**Searching among crystals of 5 elements for a chosen band gap**

We want a crystal with a band gap of 1.26 eV, to within 0.07 eV, from a list of 9 crystals of 5 elements. The calculations, with PBEsol+D3(BJ) in GPAW 26.7.0, go one candidate at a time. These calculations start from structures that had already been relaxed, using r2SCAN rather than the method applied here. The following table shows the mean atomic mass of each candidate, a property available before the search begins.

| candidate | mean atomic mass (u) |
|---|---|
| Cs3RbLi2In2Cl12 (R3m) | 57.66 |
| Cu4Hg2GeSnS8 (Amm2) | 68.95 |
| Al4Tl4SbAs3P4 (P3m1) | 87.24 |
| Al3GaIn2As3P3 (Cm) | 58.17 |
| Zn3Ga3SbAs2S3 (Cm) | 64.42 |
| Zn2CdHg5Se4S4 (Amm2) | 105.64 |
| Sr2Au2SeSF2 (P4mm) | 89.78 |
| RbCdCO3F (P-6m2) | 39.55 |
| Al4Tl4Sb3AsP4 (P3m1) | 93.10 |

In earlier results for crystals of 5 elements, the mean atomic mass and the band gap have mostly moved in opposite directions, so that a higher mean atomic mass meant a smaller band gap. The search follows this trend.

The first candidate is Zn3Ga3SbAs2S3, whose band gap comes out at 0.53 eV. Since the value falls short, the search moves to Cs3RbLi2In2Cl12, whose mean atomic mass of 57.66 u is lower. It gives 3.28 eV. Joining the last two results with a straight line points to a mean atomic mass near 62.63 u. The closest remaining candidate is Al3GaIn2As3P3, at 58.17 u, which yields 1.26 eV. This result is within the tolerance, and so this crystal is the answer to the search.